## Finding the pressure that gives Sr2TiSnO6 (Pmm2) the wanted band gap

I want to know at which pressure the band gap of Sr2TiSnO6 (Pmm2) comes to 2.23 eV, within 0.01 eV. To find out, I run LDA calculations in VASP 6.6.1. The crystal structures used here had already been relaxed with PBEsol. I can only run the calculation at the following settings: 0, 2.5, 5 and 7.5 GPa.

I start with a run at 2.5 GPa and obtain 2.16 eV.

The value is too low. With only one run I cannot tell in which direction to move, so I try 0 GPa next and obtain 2.23 eV. The result is close enough to the target, so I end the search after two runs.